I looked among 9 crystals of space group I4/mmm for an elastic constant C33 of 199.34 GPa, within 20.00 GPa. The elastic constant C33 was calculated for one candidate after another, with PBEsol in the unnamed plane-wave code. The following table shows, for every candidate, the volume per atom known from earlier calculations.

<table>
<tr><th>candidate</th><th>volume per atom (Å³)</th></tr>
<tr><td>Nb2MoCN2</td><td>10.455</td></tr>
<tr><td>V8Pt</td><td>13.100</td></tr>
<tr><td>SrVAs2</td><td>20.881</td></tr>
<tr><td>AgRu3</td><td>14.038</td></tr>
<tr><td>K2Na2I2O</td><td>30.244</td></tr>
<tr><td>KAgO</td><td>21.570</td></tr>
<tr><td>Nb7Mo</td><td>17.176</td></tr>
<tr><td>Hf2TiMoN4</td><td>10.556</td></tr>
<tr><td>VCo2Si2</td><td>12.045</td></tr>
</table>

I relied on a trend seen in earlier results for crystals of space group I4/mmm: where the volume per atom is larger, the elastic constant C33 mostly falls.

I started with KAgO, which gives 56.96 GPa.

That is too low, so I turned next to a crystal with a smaller volume per atom: Nb7Mo, whose volume per atom is 17.176 Å³. It gives 279.80 GPa.

A straight line through the last two results puts the target at a volume per atom of about 18.763 Å³. Of the remaining candidates, SrVAs2 comes closest (20.881 Å³), and it gives 120.75 GPa.

I made three runs in total and did not find the crystal I was looking for. By the rule behind the search and the values obtained, its volume per atom should lie between 17.176 Å³ and 20.881 Å³. None of the candidates left untried falls in that window. The nearest value came from SrVAs2, with 120.75 GPa.